**Picking a crystal by mean nearest-neighbour distance from crystals that contain molybdenum**

Among 11 crystals that contain molybdenum, I want the one whose mean nearest-neighbour distance comes to 2.169 Å within 0.020 Å. The mean nearest-neighbour distance is calculated with MACE-MPA-0 in MACE, candidate by candidate. Known mean atomic mass of each candidate:

| candidate | structure | mean atomic mass (u) |
|---|---|---|
| NiRuMo | C2/m | 85.24 |
| Ti3MoSi4 | Pm | 43.99 |
| VMoC2 | P-3m1 | 42.73 |
| WMo3N4 | P-6m2 | 65.96 |
| Ti2FeMo | P2/m | 61.88 |
| Ti2MoN3 | P-3m1 | 38.95 |
| Cr2MoCN2 | Amm2 | 39.99 |
| AgMo3 | Cu3Au type | 98.93 |
| TaNbW2Mo2 | Amm2 | 138.91 |
| MoC | NiAs type | 53.98 |
| Mo3C2 | Pnma | 62.37 |

Earlier results for crystals that contain molybdenum show that those with a higher mean atomic mass mostly have a larger mean nearest-neighbour distance. I use this to choose the next candidate.

For TaNbW2Mo2, the first candidate, the mean nearest-neighbour distance is 2.738 Å.

That is above the target. I move to a lower mean atomic mass and take WMo3N4 (65.96 u), which gives 2.159 Å.

This is the crystal sought. Search finished after two runs.